# Finding the thickness of a film with (100) faces at which InHO2 (Pmn2_1) reaches a wanted ionisation energy

We look for the thickness of a film with (100) faces at which InHO2 (Pmn2_1) has an ionisation energy of 6.68 eV (to within 0.01 eV), using PBE in the unnamed code. Runs can be performed at 6.7, 10, 13.3 and 16.7 Å, but not at any intermediate setting.

Starting at 13.3 Å, we obtain 6.44 eV. The result falls short of the target, and with one point the direction is unclear. At 6.7 Å we obtain 6.68 eV. This matches the target of 6.68 eV within the tolerance, so the search ends.